## Selecting one of the crystals that contain sulfur by band gap

I looked among 10 crystals that contain sulfur for a band gap of 1.181 eV, within 0.050 eV. The band gap was calculated for one candidate after another, with HSE06@PBE in GPAW. I had relaxed the crystal structures with PBE+D3(BJ) before these calculations. Below, each candidate is listed with its known mean atomic mass.

```
candidate   structure  mean atomic mass (u)
Sn3Se2S4        P-3m1                 71.37
HfSn3Se4S4         Pm                 81.56
AsPS3          P2_1/c                 40.42
ZnSnS2             Cm                 62.05
Hf2Se3S3           Pm                 86.26
As2SeSCl2      P2_1/m                 55.30
Ga4In4Se7S       P3m1                 82.69
Sb4Se3SI4          Pm                105.30
WTeS            P-3m1                114.50
W2SeS3          P-3m1                 90.47
```

I relied on a trend seen in earlier results for crystals that contain sulfur: where the mean atomic mass is higher, the band gap mostly falls.

A first run for As2SeSCl2 gives 1.965 eV. Since the result is too high, the next candidate has a higher mean atomic mass. I chose Ga4In4Se7S (82.69 u), which gives 1.108 eV. A straight line through the last two results puts the target at a mean atomic mass of about 80.36 u. Of the remaining candidates, HfSn3Se4S4 comes closest (81.56 u), and it gives 0.948 eV. The rule of thumb failed for HfSn3Se4S4, whose result moved away from the target. The mean atomic mass is not the only factor, so I went on with the search. Since the result is too low, the next candidate has a lower mean atomic mass. I chose Sn3Se2S4 (71.37 u), which gives 1.152 eV. This crystal meets the target of 1.181 eV, and I ended the search here.